The search covers 13 crystals of space group P2_1. The goal is a bulk modulus of 61.7 GPa within 2.0 GPa, calculated for each candidate in turn with SevenNet-l3i5 in SevenNet.

The following table shows, for each candidate, the volume per atom that earlier calculations report.

```
candidate,volume per atom (Å³)
Si3Ge3Sn2,25.2
LuNbO4,12.0
Ru4Si3Ge,13.7
PdRuSi2,13.5
NiRuSiGe,13.1
FeCoSn2,16.2
Ir2SiGe,14.9
Ni4Si3Ge,11.9
MnReGe2,14.5
Ga2FeCo,13.0
Al2NiRu,13.3
AlGaInN3,12.6
MnFeGe2,13.0
```

Past results for crystals of space group P2_1 guide the search. In these crystals a larger volume per atom mostly means a lower bulk modulus.

First you compute MnFeGe2 and get 153.7 GPa. To bring the value down, you take FeCoSn2, with a larger volume per atom (16.2 Å³), and obtain 144.4 GPa. Since the value exceeds the target, Si3Ge3Sn2 comes next, with a larger volume per atom of 25.2 Å³. It gives 61.0 GPa. The value is close enough to 61.7 GPa, so this crystal is the answer.